Using LDA in GPAW 26.7.0, the band gap of 10 crystals of space group R-3m is calculated one at a time until one comes to 3.29 eV, within 0.10 eV. The structures used here come from an earlier relaxation with PBEsol, not with the method used for these values. For every candidate the mean atomic mass is already available, as shown in the following table.

| candidate | mean atomic mass (u) |
|---|---|
| LiScO2 | 21.0 |
| Bi | 209.0 |
| CaZrPd4Bi2 | 121.9 |
| RbLaO2 | 64.1 |
| Mg2NCl | 24.5 |
| LaAgO2 | 69.7 |
| Zn4AgPd3 | 86.1 |
| AuPt | 196.0 |
| CoPtO2 | 71.5 |
| MgGeN2 | 31.2 |

Earlier results for crystals of space group R-3m show that those with a higher mean atomic mass mostly have a smaller band gap, so I used that to guide the choice.

Starting with AuPt, the result was 0.00 eV. Since the result is below the target, I moved to a lower mean atomic mass and took RbLaO2 (64.1 u), which gave 3.28 eV. With 3.28 eV, RbLaO2 meets the target of 3.29 eV. In all, this took two runs.